# The band gap of crystals that contain antimony and a search for a target value

There are 11 crystals that contain antimony to choose from. The aim is a band gap of 0.968 eV, within 0.040 eV. Candidates are calculated one after the other with HSE06 in VASP 6.6.1. The geometries come from an earlier relaxation with r2SCAN, a separate method. For every candidate, the mean atomic mass is known beforehand. The following table gives it.

```
candidate     structure  mean atomic mass (u)
Zn2Sn2SbAs2P         C2                    84
AlInSbAs          P-4m2                    85
Al8Sb3As3P2        P3m1                    54
In3SbP2            Imm2                    88
Sr2BiSb2P          Imma                   110
Cs2NaSbCl6        Fm-3m                    62
Ga4B2SbAsP4        C222                    52
Al2In2Sb3As        Pmm2                    90
InB5Sb4As2         P3m1                    67
Bi5Sb3              R3m                   176
InGeSnSb3Te8         Pm                   121
```

Within crystals that contain antimony, crystals with a higher mean atomic mass mostly show a smaller band gap. This comes from earlier results. It guides which candidate we try.

The first candidate is Cs2NaSbCl6. Its band gap comes out at 3.895 eV. This result is too high. A crystal with a higher mean atomic mass is tried next. That is Bi5Sb3, with a mean atomic mass of 176 u. It gives 0.000 eV. Since the result is too low, the next candidate has a lower mean atomic mass. It is InGeSnSb3Te8, whose mean atomic mass is 121 u. The calculation gives 0.000 eV. The value lies below the target. So the next candidate should have a lower mean atomic mass. We take Al2In2Sb3As, whose mean atomic mass is 90 u. The result is 0.985 eV. This is within the tolerance of the target. This crystal is the one we were looking for.